Selecting from point defects in crystals that contain vanadium by defect formation energy

This search covers 11 point defects in crystals that contain vanadium. It seeks a defect formation energy of 1.840 eV (tolerance 0.200 eV) and calculates it with r2SCAN+rVV10 in the unnamed code for one candidate at a time.

The outward shift of the neighbours of each candidate, known from earlier calculations:

\begin{tabular}{lrrr}
\hline
candidate & crystal structure & defect & mean outward shift of neighbours (Å) \\
\hline
ZrV2 & cubic Laves & Zr-on-V antisite, cell of 24 atoms & 0.166 \\
VCrP2Se8 & C2 & Se vacancy (site 2 of 4), cell of 35 atoms & 0.004 \\
Mg2VO3 & Immm & V vacancy, cell of 47 atoms & 0.105 \\
NbVO5 & Cm & Nb-on-V antisite, cell of 28 atoms & 0.100 \\
V5P3N & P6\_3/mcm & V vacancy (8-fold site), cell of 35 atoms & -0.078 \\
TiV3Al2C2 & P3m1 & Al-on-Ti antisite, cell of 32 atoms & 0.002 \\
Li2VAlO4 & Pmmn & Li-on-V antisite, cell of 32 atoms & 0.096 \\
Zr2V2SiGe & P4mm & Ge vacancy, cell of 23 atoms & -0.025 \\
V2Mo2Te7Se & P3m1 & Mo vacancy (site 1 of 2), cell of 35 atoms & -0.084 \\
ZrVF6 & Fm-3m & Zr-on-V antisite, cell of 32 atoms & 0.024 \\
VIr3 & Cu3Au type & Ir-on-V antisite, cell of 32 atoms & 0.017 \\
\hline
\end{tabular}

Earlier results show a pattern for point defects in crystals that contain vanadium. Those with a larger outward shift of the neighbours mostly have a lower defect formation energy, which guides the next pick.

Calculated first, the Ge vacancy in Zr2V2SiGe has a defect formation energy of 4.535 eV. That is too high, so a crystal with a larger outward shift of the neighbours is next: the Li-on-V antisite in Li2VAlO4, at 0.096 Å. It gives -0.230 eV. A straight line through the last two results puts the target at an outward shift of the neighbours of about 0.043 Å. Of those left, the Zr-on-V antisite in ZrVF6 comes nearest (0.024 Å) and gives 1.122 eV. The last two results, on a straight line, call for an outward shift of the neighbours near -0.014 Å. The Al-on-Ti antisite in TiV3Al2C2 comes closest with 0.002 Å and gives 1.746 eV. With this result the search is complete: this crystal meets 1.840 eV.